For NaCl (rock salt), we vary the share of Cl replaced by Br until the longitudinal speed of sound matches 3.3 km/s within 0.1 km/s. All runs use PBE in VASP 6.6.1. The available settings are limited to 0, 25, 50, 75 and 100 %.

The first run, at 50 %, gives 3.8 km/s.
The value exceeds the target. To find the direction, we run a second calculation at 0 %, which gives 4.6 km/s.
A straight line through the last two runs reaches the target at about 81 %. The nearest available setting is 75 %, which gives 3.6 km/s.
From a straight line through the two most recent runs, the target lies at roughly 98 %. At 100 %, the closest available setting, we find 3.3 km/s.
This satisfies the tolerance, and the search concludes.